The aim of this series is to determine at which biaxial strain in the (0001) plane the density of Nb3Br8 (R-3m) reaches 5.348 g/cm³, within 0.010 g/cm³. Calculations with PBE+D3(BJ) in VASP 6.6.1 are used to answer this. Runs are possible at -1, 0, +1 and +2 % and at no other settings.

The initial run was made at 0 % and produced 5.509 g/cm³. The value obtained so far is too high. Since stretching a crystal usually lowers its density, the next run was made at +1 %, which gives 5.425 g/cm³. A straight line through the last two runs reaches the target at about +1.9 %. The nearest available setting is +2 %, which gave 5.343 g/cm³. This value agrees with the target of 5.348 g/cm³ within the tolerance, and the search ends here.